Using PBEsol in Quantum ESPRESSO, we calculate the volume per atom of Fe3Ni (C2/m) at several settings of the biaxial strain in the (001) plane, looking for the one that gives 10.852 Å³ within 0.010 Å³. Runs are available at -1.6, -0.8, 0, +0.8 and +1.6 % and at no other settings.

The first run, at 0 %, gives 11.020 Å³.

The value so far is too high. We know that stretching a crystal usually gives it more volume, so the next setting to try is -1.6 %. It gives 10.857 Å³. This is within the tolerance of the target, so the search ends here after two runs.